Searching films that contain sulfur for a target electron affinity

Among 9 films that contain sulfur, the workflow searches for one with an electron affinity of 3.050 eV within 0.060 eV. The electron affinity is obtained from PW91 calculations in SIESTA, one candidate at a time. The calculations start from structures that were relaxed earlier with PBEsol. For each candidate, the band gap is already known from previous calculations and is listed below.

<table>
<tr><th>candidate</th><th>crystal structure</th><th>film</th><th>band gap (eV)</th></tr>
<tr><td>Mg2Zn3Se2S3(11-20)</td><td>R3m</td><td>5.9 Å</td><td>2.98</td></tr>
<tr><td>Sn2SeS3(110)</td><td>Imm2</td><td>15.7 Å</td><td>0.52</td></tr>
<tr><td>Cu2GeS3(010)</td><td>Cc</td><td>11.1 Å</td><td>0.56</td></tr>
<tr><td>K3SbS4(001)</td><td>I-43m</td><td>15.3 Å</td><td>2.19</td></tr>
<tr><td>Pb2P2S7(001)</td><td>C2</td><td>7.3 Å</td><td>2.06</td></tr>
<tr><td>AlGaS3(010)</td><td>C2/m</td><td>7.2 Å</td><td>1.09</td></tr>
<tr><td>Li3PS4(100)</td><td>I-42m</td><td>5.5 Å</td><td>2.73</td></tr>
<tr><td>Pb3C3S2O7(010)</td><td>–</td><td>8 Å, S at the surface</td><td>2.18</td></tr>
<tr><td>Pb5TeSeS3(11-20)</td><td>R3m</td><td>8.6 Å</td><td>1.18</td></tr>
</table>

Among films that contain sulfur, a larger band gap has mostly gone with a smaller electron affinity in earlier results. This trend guides the choice of candidates. The first crystal to be calculated is Cu2GeS3(010), and the result is 4.564 eV. To bring the value down, the next candidate should have a larger band gap. The choice is K3SbS4(001), at 2.19 eV, which gives 3.341 eV. The last two results, joined by a straight line, meet the target at a band gap of about 2.58 eV. Of the remaining crystals, Li3PS4(100) (2.73 eV) is closest. It gives 2.727 eV. The search ends here without a match. Judging by the results so far and the rule that guided the search, the wanted crystal should have a band gap between 2.19 eV and 2.73 eV, yet none of the untried candidates falls in that range. The closest result came from K3SbS4(001), at 3.341 eV.